**Finding the biaxial strain in the (0001) plane that gives FeCoSi4 (R-3m) a wanted volume per atom**

At which biaxial strain in the (0001) plane does the volume per atom of FeCoSi4 (R-3m) reach 12.66 Å³, within 0.03 Å³? This is answered with PBE calculations in CP2K. Only the following settings can be run: -2.4, -1.2, 0, +1.2 and +2.4 %.

The first run, at +2.4 %, gives 13.26 Å³.

Current value: too high. Because stretching a crystal usually gives it more volume, the search moves toward 0 %. Result: 12.92 Å³.

The direction was right but the step too small. A run at -1.2 % gives 12.79 Å³.

Drawing a straight line through the last two points puts the target near -2.4 %. We run at -2.4 %, the closest setting, and get 12.68 Å³.

That is close enough to the target 12.66 Å³, and the search ends after four runs.